**Setting the lattice parameter a of ZnSiO3 (Imm2) by varying the share of O replaced by N**

At which share of O replaced by N does the lattice parameter a of ZnSiO3 (Imm2) reach 2.752 Å, within 0.002 Å? Runs with PBEsol in the unnamed code answer this. Runs are restricted to 0, 5.56, 8.33 and 16.67 %, and the search is confined to these settings.

The first run, at 16.67 %, gives 2.785 Å. The search began at the limit of the available settings, and the result there was too high. With only one direction left open, the next run took 5.56 % and returned 2.759 Å. By a straight line through the last two runs, the target lies at about 2.6 %. Taking the nearest setting, 0 %, the result is 2.748 Å. Between the adjacent settings 0 % and 5.56 % the result crosses 2.752 Å, but neither lands within the tolerance, so no available setting fits. The nearest result is 2.748 Å, from 0 %. A straight line through both results meets the target at roughly 2.0 %.